The question here is what biaxial strain in the (0001) plane brings the volume per atom of AlNi2AuSb2 (R3m) to 18.135 Å³, within 0.030 Å³. Runs with MACE-MPA-0 in MACE are used to find it. The settings covered by the runs are -3.6, -2.4, -1.2 and 0 %. No other settings can be checked with this data.

The first setting tried is 0 %, and the result is 18.322 Å³. We know that stretching a crystal usually gives it more volume. With the value so far too high, the next run is placed at −2.4 %. It gives 17.965 Å³.

A linear estimate from the last two runs gives about −1.3 %. The next run is therefore at −1.2 %, the nearest available setting, and the result is 18.136 Å³. The result is within the tolerance, so the search stops here.